### Selecting among crystals of space group I4/mcm by elastic constant C44

The search looks among 14 crystals of space group I4/mcm for one with an elastic constant C44 of 97.4 GPa, within 4.0 GPa. Candidates are calculated one by one with PET-OMat-S in UPET.

For each candidate, the volume per atom is known from earlier calculations:

| candidate | volume per atom (Å³) |
|---|---|
| In2Ni | 19.0 |
| CoGe2 | 14.2 |
| GaTlTe2 | 32.5 |
| InTlTe2 | 34.9 |
| VMo4Si2Ge | 14.4 |
| Al2Pt | 16.4 |
| Ta2Ir | 17.7 |
| KPb2Br5 | 33.9 |
| CuIr2 | 13.9 |
| Th2Ag | 28.3 |
| Al3Mo5 | 15.4 |
| CoMo2 | 14.0 |
| Fe5SnB2 | 11.4 |
| NaGaS2 | 20.8 |

Among crystals of space group I4/mcm, a larger volume per atom has mostly gone with a lower elastic constant C44 in earlier results. The search uses this to pick the next candidate. In2Ni comes first and gives an elastic constant C44 of 21.4 GPa. Too low, so the search moves to a smaller volume per atom. Fe5SnB2, with 11.4 Å³, gives 98.4 GPa. This is the crystal sought. The search took two runs.